This search targets a minimum direct gap of 5.395 eV (within 0.100 eV) among 11 crystals of space group R-3m. I calculate candidates one by one with r2SCAN in VASP. From earlier calculations, I have the following values of formation energy for the candidates.

| candidate | formation energy (eV/atom) |
|---|---|
| BaPbF4 | -3.3958 |
| CsPt2Se3 | -0.7865 |
| InAuS2 | -0.5395 |
| Cs2ZrZn3F12 | -3.1249 |
| AlAuS2 | -0.8709 |
| LaAgO2 | -2.4277 |
| GaAuS2 | -0.5036 |
| KInO2 | -1.5277 |
| CuBiBr4 | -0.5321 |
| CuBiS2 | -0.2286 |
| HfZnN2 | -1.1534 |

Since earlier results for crystals of space group R-3m mostly pair a higher formation energy with a smaller minimum direct gap, I use the formation energy to pick which candidate to try.

1. The first candidate is HfZnN2, for which I obtain 3.064 eV.
2. Too low. A crystal with a lower formation energy comes next, namely Cs2ZrZn3F12 at -3.1249 eV/atom, which gives 4.320 eV.
3. With the result below the target, I move to BaPbF4, whose formation energy of -3.3958 eV/atom is lower. The calculation gives 5.358 eV.

The value agrees with 5.395 eV within the tolerance, so this crystal is the answer to the search.